This entry searches for the pressure at which BP (zinc blende) has an isotopically pure lattice thermal conductivity at 300 K of 622 W/(m K), within 10 W/(m K). All runs use PBEsol in Quantum ESPRESSO 7.5. Runs are available only at 0, 3, 6 and 12 GPa.

First run: 0 GPa, giving 563 W/(m K). The first run used the setting at the end of the range, and its value was too low. Only settings on one side remain. The next run uses 6 GPa and gives 695 W/(m K). A straight line through the last two runs reaches the target at about 2.7 GPa. The nearest setting available is 3 GPa. It gives 628 W/(m K). That is close enough to 622 W/(m K). Search done after three runs.

Each run from the text above is listed here in the order it was done.

| pressure (GPa) | lattice thermal conductivity at 300 K, single isotopes (W/(m K)) |
|---|---|
| 0 | 563 |
| 6 | 695 |
| 3 | 628 |